We look for the pressure that gives Si3GeC6 (R3m) a mean nearest-neighbour distance of 1.740 Å, within 0.001 Å. Each run is a rev-vdW-DF2 calculation in VASP. You can run the calculation at 0, 2, 4 and 8 GPa, but at no other setting.

We start at 0 GPa. The result is 1.744 Å. With 4 GPa we get 1.736 Å. We chose this setting because the last value was too high and pressure usually brings the atoms closer together. A straight line through the last two points crosses the target near 2.0 GPa. The closest setting we can run is 2 GPa. It gives 1.740 Å. We are close enough to 1.740 Å now, so we stop. In total we made three runs.